Target band gap among crystals that contain cadmium

The question here is which of the 12 crystals that contain cadmium comes to a band gap of 1.21 eV, to within 0.10 eV. Calculations are done one candidate at a time, with PBEsol in GPAW 26.7.0. Earlier calculations give the following values of mean nearest-neighbour distance for the candidates:

| candidate | structure | mean nearest-neighbour distance (Å) |
|---|---|---|
| TiCdAsP | R3m | 2.39 |
| LiCdSn | P6_3/mmc | 2.93 |
| Cd3SeS2 | Cmc2_1 | 2.54 |
| MnCd2Te3 | Cm | 2.73 |
| ZnCdSn2As4 | I-4 | 2.52 |
| MgZnCdSe3 | P3m1 | 2.51 |
| CdCl2 | Pbcn | 2.59 |
| CaCdSn2 | Amm2 | 3.01 |
| ZnCd2Br4F2 | P4/mmm | 2.33 |
| LaCeCd3Pb3 | P-4m2 | 3.30 |
| NaGa2CdPd | P4/nmm | 2.67 |
| K3Mg2CdF9 | P-3m1 | 2.18 |

Earlier work on crystals that contain cadmium suggests that their mean nearest-neighbour distances and band gaps mostly move in opposite directions, a larger mean nearest-neighbour distance going with a smaller band gap. That guided the selection here.

The search begins with LaCeCd3Pb3, whose band gap comes out at 0.00 eV. As the result falls short of the target, the next candidate has a smaller mean nearest-neighbour distance. CaCdSn2 (3.01 Å) yields 0.00 eV. Too low. Moving to a smaller mean nearest-neighbour distance, the search takes NaGa2CdPd, at 2.67 Å, which returns 0.00 eV. With the result too low, the next choice is TiCdAsP, which has a smaller mean nearest-neighbour distance (2.39 Å). The calculation gives 0.59 eV. The value is below the target, so ZnCd2Br4F2 is chosen for its smaller mean nearest-neighbour distance of 2.33 Å. Its result is 1.28 eV. The search ends with this crystal, whose result is within the tolerance.